**Finding the pressure that gives MgCuPCl (Pmm2) a set volume per atom**

The task is to set the pressure so that the volume per atom of MgCuPCl (Pmm2) is 20.899 Å³, give or take 0.200 Å³. We use PBE calculations in GPAW. Only the following settings are possible for the runs: 0, 1.5, 3 and 6 GPa.

The first run is at 6 GPa. It gives 19.638 Å³. It is known that pressure lowers the volume per atom. The current value is too low, so the next setting was 3 GPa. This run gave 20.912 Å³. This result is within the tolerance. The search took two runs in total.